## Volume per atom of Ti2NbMoS8 (C2/m) versus biaxial strain in the (100) plane: search for a target value

Runs with GFN1-xTB in tblite 0.8.0 determine at which biaxial strain in the (100) plane the volume per atom of Ti2NbMoS8 (C2/m) comes to 17.323 Å³, within 0.020 Å³. Results can be obtained for -1, -0.5, 0, +0.5 and +1 %, but not for intermediate or other settings.

A first run at 0 % gives 17.465 Å³. Because stretching a crystal usually gives it more volume, a value that is too high points to the next setting, -1 %. It gives 17.270 Å³.

A straight line through the two latest results meets the target near -0.73 %, so -0.5 % is run next. It gives 17.366 Å³. With the target of 17.323 Å³ falling between the results for the neighbouring settings -1 % and -0.5 %, and neither within tolerance, the search ends without a match. The best available setting is -0.5 %, giving 17.366 Å³. The target would be reached at about -0.72 % on a straight line between the two.

The runs described above are collected below in the order performed.

\begin{tabular}{lr}
\hline
strain (\%) & volume per atom (Å³) \\
\hline
0 & 17.465 \\
-1 & 17.270 \\
-0.5 & 17.366 \\
\hline
\end{tabular}